Which of the point defects in crystals that contain oxygen comes closest to the target change in volume per atom

We have been working through 8 point defects in crystals that contain oxygen to find one with a change in volume per atom of 5.286 %, within 0.100 %, by calculating the change in volume per atom of each candidate in turn with AM05 in VASP 6.6.1. As a starting point, the distance to the site's neighbours of each candidate, obtained in earlier calculations, is given in the table below.

| candidate | crystal structure | defect | mean distance to neighbours (Å) |
|---|---|---|---|
| CsAlO2 | Fd-3m | Cl-doped, cell of 32 atoms | 2.365 |
| ZnO | rock salt | 12.5% Y | 2.246 |
| TiNbPb2O6 | Pmm2 | 8.33% N | 2.056 |
| AlBiO3 | R3c | In-doped, cell of 40 atoms | 2.113 |
| TiSiO4 | Cmmm | 25% F | 2.070 |
| ZrO2 | P4_2/nmc | Y-doped, cell of 24 atoms | 2.262 |
| SiSn6O8 | F-43m | 16.7% Ge | 1.881 |
| RuO2 | rutile | 12.5% Bi | 2.170 |

Since earlier work on point defects in crystals that contain oxygen found that a larger distance to the site's neighbours usually accompanies a larger change in volume per atom, the candidates were chosen with this in mind. The first candidate was ZnO with 12.5% Y, whose change in volume per atom came out as 8.734 %. Since the value lay above the target, the next candidate was TiSiO4 with 25% F, which has a smaller distance to the site's neighbours of 2.070 Å, and its calculation returned 5.197 %. This is the crystal that was sought, so the search ended here after two runs.